Tuning the volume per atom of Al2GaInSb4 (Pm) by strain along [001] under uniaxial stress

At which strain along [001] under uniaxial stress does the volume per atom of Al2GaInSb4 (Pm) come to 30.261 Å³, within 0.010 Å³? Calculations with PBEsol in VASP 6.6.1 answer this. Runs are available only at the following settings: -1.5, -1, -0.5 and 0 %.

The first run, at -1.5 %, gives 30.190 Å³.
Going to -1 % is the natural next step, because the value is too low and stretching a crystal usually gives it more volume. The run at -1 % gives 30.258 Å³.
That is within the tolerance, so the search ends here.